Among 9 crystals of three elements, we searched for one with an effective electron mass of 0.646 mₑ to within 0.020 mₑ. Each candidate was calculated in turn with r2SCAN-L as implemented in VASP 6.6.1.

The following table reports, for each candidate, the minimum direct gap obtained in earlier calculations.

| candidate | structure | minimum direct gap (eV) |
|---|---|---|
| CuScO2 | R-3m | 2.366 |
| CaSiF6 | Fm-3m | 7.796 |
| NbInPt | half-Heusler | 0.517 |
| B5SbAs4 | R3m | 1.734 |
| CsYSe2 | R-3m | 2.739 |
| Zn3TeS2 | P3m1 | 0.585 |
| Li3PO4 | I-42m | 7.005 |
| AsNO | I2_12_12_1 | 3.064 |
| YGaN2 | R-3m | 2.047 |

For crystals of three elements, earlier results indicate that the effective electron mass is mostly larger where the minimum direct gap is larger. The choice of candidates follows this trend. The first calculation, for CsYSe2, gave 0.503 mₑ. With the result below the target, we turned to AsNO, whose minimum direct gap of 3.064 eV is larger. It yielded 0.505 mₑ. To raise the result, the next candidate needed a larger minimum direct gap. Li3PO4, with 7.005 eV, gave 0.622 mₑ. The value was too low. The next candidate, CaSiF6, has a larger minimum direct gap of 7.796 eV, and it gave 0.642 mₑ. It is therefore the crystal that was looked for. The search required four runs.